## Search over biaxial strain in the (001) plane for a prescribed density of NaLi2CuO2 (I4mm)

Target: density of NaLi2CuO2 (I4mm) equal to 3.23 g/cm³, tolerance 0.01 g/cm³. Variable: biaxial strain in the (001) plane. Method: PBEsol. Program: VASP. Runs are available only at the following settings: -3, -1.5, 0, +1.5 and +3 %.

Starting at 0 %, the result is 3.17 g/cm³.

Because stretching a crystal usually lowers its density, and the value obtained so far is too low, the search moves to -1.5 %. This run gives 3.23 g/cm³. This value lies within the tolerance around the target of 3.23 g/cm³, so the search stops here.